**On finding a specified minimum direct gap among crystals that contain silicon**

Calculations with revPBE in VASP 6.6.1 are used to find, among 8 crystals that contain silicon, one with a minimum direct gap of 1.043 eV within 0.100 eV. Each calculation treats a single candidate.

The volume per atom of each candidate is known from earlier calculations and is listed in the following table.

```
candidate    structure  volume per atom (Å³)
SiC             P6_3mc                10.593
MgSiO3             R3c                 8.758
SiGe              P3m1                22.449
Si3SnC4           Amm2                12.025
SiC           wurtzite                10.595
Si3Ge3N8          R-3m                 9.397
SiGe       zinc blende                22.464
Si3Ge             P3m1                21.514
```

Earlier results for crystals that contain silicon show that those with a larger volume per atom mostly have a smaller minimum direct gap. This guides the choice of the next candidate. The first candidate is SiC (P6_3mc), whose minimum direct gap comes out as 3.340 eV. Too high a result calls for a larger volume per atom. The candidate Si3Ge, at 21.514 Å³, gives 0.617 eV. Since the value is too low, the search moves to a smaller volume per atom and takes Si3SnC4 (12.025 Å³), which yields 1.340 eV. For the target of 1.043 eV, the required volume per atom lies between 12.025 Å³ and 21.514 Å³, as follows from the results collected and the rule applied in the search. No untried candidate has a volume per atom within these bounds, so the search closes with no match. The closest result was that of Si3SnC4, 1.340 eV.